### Selecting from crystals of space group P4/mmm by mean nearest-neighbour distance

The question is which of 12 crystals of space group P4/mmm has a mean nearest-neighbour distance of 2.10 Å, within 0.03 Å. The mean nearest-neighbour distance is calculated for one candidate at a time with PET-OMat-S in UPET.

The following table gives the mean atomic mass of each candidate, which is already known.

| candidate | mean atomic mass (u) |
|---|---|
| Mn3Zn2Tl | 83.3 |
| TiNbCN | 41.7 |
| MnCr2Fe | 53.7 |
| SrPd2As2 | 90.1 |
| SrNb2O6 | 41.0 |
| WSO6 | 39.0 |
| VMoN2 | 43.7 |
| IrMoO6 | 48.0 |
| FeNi2Mo | 67.3 |
| Cd2TeSe | 107.8 |
| LiCdPd5Pt | 105.8 |
| MnFe6Ge | 57.8 |

Guiding the choice is a trend seen in earlier results for crystals of space group P4/mmm, where a higher mean atomic mass mostly goes with a larger mean nearest-neighbour distance.

For TiNbCN, the first candidate, the mean nearest-neighbour distance comes out as 2.19 Å.

With the result too high, WSO6 is chosen for its lower mean atomic mass of 39.0 u. It yields 1.78 Å.

Since the result is below the target, the next candidate has a higher mean atomic mass. The choice is SrNb2O6 (41.0 u), which gives 2.08 Å.

Its value matches the target of 2.10 Å within the tolerance, so the search ends here.